I looked for the biaxial strain in the (110) plane at which the volume per atom of PbTiO3 (P4mm) reaches 13.16 Å³, within 0.03 Å³, by calculating it with PBEsol in VASP. Only 0, +1, +2 and +3 % can be used as settings.

I started at +1 %, which gives 12.77 Å³. The value so far is too low. Since stretching a crystal usually gives it more volume, I moved to +3 %, which gave 13.16 Å³. The value is within the tolerance, so the search was complete after two runs.